We seek the biaxial strain in the (111) plane at which CaO (rock salt) has a minimum optical phonon frequency of 283 cm⁻¹, to within 2 cm⁻¹. The answer comes from PBEsol calculations run in VASP. No settings other than -1.6, -0.8, +0.8 and +1.6 % can be run.

The search begins at +0.8 %, which yields 267 cm⁻¹. The result lies below the target. A single run gives no direction, so the next run is at +1.6 %. This yields 258 cm⁻¹. Drawing a straight line through the two latest points places the target near −0.62 %. The run is made at −0.8 %, the nearest available setting, and gives 284 cm⁻¹. With this value the target is reached within the tolerance. The search is complete.